Among 11 films with (11-20) faces, one with an electron affinity of 3.2 eV, within 0.1 eV, is sought. Candidates are calculated one at a time with PBE+D3(BJ) in VASP. Geometries come from a prior relaxation with PBEsol.

Each candidate's band gap is known from earlier calculations and appears in the following table.

| candidate | crystal structure | film | band gap (eV) |
|---|---|---|---|
| GaCuTeS(11-20) | R3m | 4.0 Å | 1.700 |
| GaIn2Sb3(11-20) | P3m1 | 9.0 Å | 0.664 |
| AlGa2As3(11-20) | P3m1 | 6.0 Å | 0.229 |
| Mg2BrCl3(11-20) | P-6m2 | 6.5 Å | 3.084 |
| Zn3BeSeS3(11-20) | P3m1 | 9.4 Å | 2.566 |
| Ga2PN(11-20) | R3m | 7.0 Å | 1.043 |
| GaAlSb2(11-20) | R3m | 4.3 Å | 1.178 |
| ZnSnSbAs(11-20) | R3m | 10.6 Å | 0.371 |
| SiGe2Sn(11-20) | R3m | 8.2 Å, H-capped | 1.043 |
| CsKBr2(11-20) | P-3m1 | 9.4 Å | 4.058 |
| GaP(11-20) | wurtzite | 3.8 Å | 1.974 |

Among films with (11-20) faces, a larger band gap mostly goes with a smaller electron affinity, according to earlier results. The choice of candidate follows this.

Calculated first, SiGe2Sn(11-20) gives an electron affinity of 3.5 eV.

Since the value is too high, GaCuTeS(11-20) follows, with its larger band gap of 1.700 eV. The result is 3.6 eV.

Contrary to the rule of thumb, GaCuTeS(11-20) lands further from the target. Band gap alone does not decide the outcome, and the search continues. Since the value is too high, Zn3BeSeS3(11-20) follows, with its larger band gap of 2.566 eV. The result is 3.2 eV.

It is therefore the crystal that was sought, and no further candidates need checking.